**Control of the band gap of PbTe (rock salt) through the strain along [110] under uniaxial stress**

The question here is at which strain along [110] under uniaxial stress the band gap of PbTe (rock salt) reaches 0.84 eV, within 0.02 eV. I answered it with HSE06 calculations in VASP. I could run the calculations only at the following settings: 0, +1.5, +3 and +4.5 %.

The starting point was 0 %, where the value came out as 1.19 eV.

Since the first result, taken at the outermost setting, was too high, only one direction was left to explore. The next run used +3 % and returned 0.96 eV.

The last two runs, joined by a straight line, point to about +4.6 %. I therefore calculated at +4.5 % and obtained 0.83 eV.

This is within the tolerance, so the search ended there after three runs.